For K2TeBrF6 (Fm-3m), the aim is a lattice parameter a of 9.370 Å, within 0.020 Å. The question is what pressure gets there, and PBEsol calculations in SIESTA 5.4.2 answer it. Here the choice is restricted: a run can be set up at 0, 1, 2, 3 and 4 GPa, but nowhere else.

At 0 GPa, the starting point, the result is 9.699 Å. The result so far is too high, and physics points the way: pressure usually shortens the lattice parameters. Moving accordingly to 1 GPa gives 9.556 Å. A straight line through the last two runs reaches the target at about 2.3 GPa. The nearest available setting is 2 GPa, which gives 9.448 Å. The last two points, joined by a straight line, suggest about 2.7 GPa. Taking the nearest setting, 3 GPa, the result is 9.357 Å. Close enough: the search is complete.